Calculations with PBE in VASP 6.6.1 were used to determine at which pressure the lattice parameter b of YTaO4 (P2/c) came to 5.384 Å, within 0.008 Å. Only the settings 0, 2.5, 5 and 7.5 GPa were available for the runs.

A first run was made at 0 GPa and gave 5.539 Å. At this stage the result was too high. It is known that pressure usually shortens the lattice parameters, so the search moved to 5 GPa. There the value was 5.425 Å. A straight line through the last two runs reached the target at about 6.8 GPa. The nearest available setting was 7.5 GPa, which gave 5.383 Å. Since this fell within the tolerance, the search stopped after three runs.